# Crystals that contain oxygen screened for mean nearest-neighbour distance

We calculate the mean nearest-neighbour distance of 8 crystals that contain oxygen one after the other with CHGNet 0.3.0 in the chgnet package, until a value lies within 0.01 Å of 2.14 Å. The mean atomic mass of each candidate is already known and listed below.

```
candidate  structure  mean atomic mass (u)
NaRhO2          R-3m                 39.47
LuNbPb2O6     P4/mmm                 77.83
V6O13           C2/m                 27.03
Ba2SiO4       I4/mmm                 52.39
GeFe2O4       spinel                 35.47
HfTi2TaO8       Pmmm                 48.60
Sc2O3            R3m                 27.58
HfSiO4          Cmmm                 45.10
```

The search draws on a trend seen earlier for crystals that contain oxygen: a higher mean atomic mass mostly comes with a larger mean nearest-neighbour distance.

For HfSiO4, the first candidate, the mean nearest-neighbour distance comes out at 1.85 Å.

The result falls short of the target. Moving to a higher mean atomic mass, we take LuNbPb2O6 (77.83 u), which gives 2.20 Å.

Above target, so the search moves to Ba2SiO4, with a lower mean atomic mass (52.39 u), and obtains 2.10 Å.

Based on the results so far and the search rule, the wanted crystal should have a mean atomic mass between 52.39 u and 77.83 u. None of the untried candidates lies in this range. The closest result was that of Ba2SiO4, at 2.10 Å.